Our goal is a crystal with a band gap of 0.639 eV, allowing 0.070 eV either way. There are 15 crystals that contain indium to choose from, and each calculation, done with LDA in CP2K 2026.2, covers one of them. A relaxation with PBEsol provided the crystal structures for these calculations. Each candidate's mean atomic mass is known in advance and listed here.

<table>
<tr><th>candidate</th><th>structure</th><th>mean atomic mass (u)</th></tr>
<tr><td>GaInP2</td><td>R3m</td><td>61.6</td></tr>
<tr><td>In2S3</td><td>R-3c</td><td>65.2</td></tr>
<tr><td>GaInN2</td><td>P-4m2</td><td>53.1</td></tr>
<tr><td>InCuAgSn</td><td>Pm</td><td>101.2</td></tr>
<tr><td>Sc2AlInS6</td><td>R3</td><td>42.4</td></tr>
<tr><td>InF3</td><td>R-3c</td><td>43.0</td></tr>
<tr><td>Sc3InN4</td><td>C2/m</td><td>38.2</td></tr>
<tr><td>Al2GaInN4</td><td>P1</td><td>36.8</td></tr>
<tr><td>Al3InN4</td><td>P3m1</td><td>31.5</td></tr>
<tr><td>AlIn3O6</td><td>Cm</td><td>46.7</td></tr>
<tr><td>In4TeSeS2</td><td>Pm</td><td>91.2</td></tr>
<tr><td>InCu3S3</td><td>R-3</td><td>57.4</td></tr>
<tr><td>Ga3In2N5</td><td>R3m</td><td>50.9</td></tr>
<tr><td>GaInO3</td><td>Cm</td><td>46.5</td></tr>
<tr><td>ZnIn2O4</td><td>Pnma</td><td>51.3</td></tr>
</table>

To choose the next candidate, we use a trend from earlier results for crystals that contain indium: where the mean atomic mass is higher, the band gap is mostly smaller.

1. Our first calculation is for In4TeSeS2, and it gives a band gap of 0.390 eV.
2. Since the result is too low, In2S3 comes next. Its mean atomic mass of 65.2 u is lower. The calculation gives 0.244 eV.
3. The value for In2S3 went the wrong way. This shows that the mean atomic mass is only a rough guide. Being below the target, the result points to a lower mean atomic mass. For InCu3S3 (mean atomic mass 57.4 u), the calculation gave 0.000 eV.
4. So InCu3S3 did not behave as the rule of thumb predicts. The mean atomic mass does not tell the whole story, but we continue the search. Since the result is too low, GaInO3 comes next. Its mean atomic mass of 46.5 u is lower. The calculation gives 1.098 eV.
5. The last two results define a straight line that meets the target at a mean atomic mass of around 51.1 u. The nearest remaining crystal is ZnIn2O4 (51.3 u), which gives 0.643 eV.

So this crystal is the one we were looking for.